## Adjustment of share of Ga replaced by Al to obtain a given mean nearest-neighbour distance in Ga2CdSe4 (I-4)

The aim is to find the share of Ga replaced by Al for which Ga2CdSe4 (I-4) has a mean nearest-neighbour distance of 2.4426 Å, to within 0.0008 Å. Calculations with PET-OMat-S+D3(BJ), carried out in UPET, serve this purpose. Results can be obtained at 0, 25, 50, 75 and 100 %, and at no other settings.

A first calculation is carried out at 100 % and returns 2.4405 Å. Because the initial run employed an extreme setting and its result fell short of the target, the search can continue in one direction only. The setting 50 % is taken next and yields 2.4489 Å. The results at 50 % and 100 % fall on either side of the target, so the search continues at 75 %, which lies between them. The value obtained is 2.4443 Å. The target of 2.4426 Å is bracketed by the results for 75 % and 100 %, which are neighbours among the available settings, and neither is within the tolerance. The setting 75 % comes nearest, with 2.4443 Å, and a straight-line interpolation suggests that the target corresponds to about 86 %.

The following table summarizes all runs in the order in which they were performed.

| share replaced (%) | mean nearest-neighbour distance (Å) |
|---|---|
| 100 | 2.4405 |
| 50 | 2.4489 |
| 75 | 2.4443 |